**Which of the crystals that contain gallium has the wanted Young's modulus?**

The goal is a Young's modulus of 68 GPa, within 6 GPa. There are 12 crystals that contain gallium to choose from, and each is calculated with MACE-MPA-0 in MACE only when needed.

From earlier calculations, the mean nearest-neighbour distance is already known for each candidate:

| candidate | mean nearest-neighbour distance (Å) |
|---|---|
| Al4GaIn2P7 (Imm2) | 2.41 |
| GaInCu2Pd2 (P-6m2) | 2.58 |
| Al4Ga (C2/m) | 2.85 |
| Al6GaP7 (R3m) | 2.38 |
| GaCuHg2Se3S (Cc) | 2.45 |
| Al3GaIn3P7 (R3m) | 2.44 |
| Al2Ga3InN6 (Cm) | 1.94 |
| GaRh5P (P4/mmm) | 2.48 |
| LaGaInPd (Cmmm) | 2.78 |
| Al2Ga3InP6 (C2) | 2.40 |
| AlGa2Au3O6 (C2/m) | 2.01 |
| ScGa4InN6 (P3m1) | 1.99 |

Earlier results for crystals that contain gallium show that those with a larger mean nearest-neighbour distance mostly have a lower Young's modulus, and this guides the choice.

We start with Al2Ga3InP6. Its Young's modulus comes out as 106 GPa.

Since the result is too high, we pick a crystal with a larger mean nearest-neighbour distance, namely GaInCu2Pd2 (2.58 Å), and get 95 GPa.

That is too high, so the next candidate should have a larger mean nearest-neighbour distance: LaGaInPd, with 2.78 Å. It gives 76 GPa.

Too high. A larger mean nearest-neighbour distance is needed, so Al4Ga (2.85 Å) is next, giving 61 GPa.

Here the search comes to an end without finding a suitable crystal. Based on the results and on the rule used to choose candidates, a mean nearest-neighbour distance between 2.78 Å and 2.85 Å would be needed, but none of the untried candidates has one. For reference, the closest result was for Al4Ga, at 61 GPa.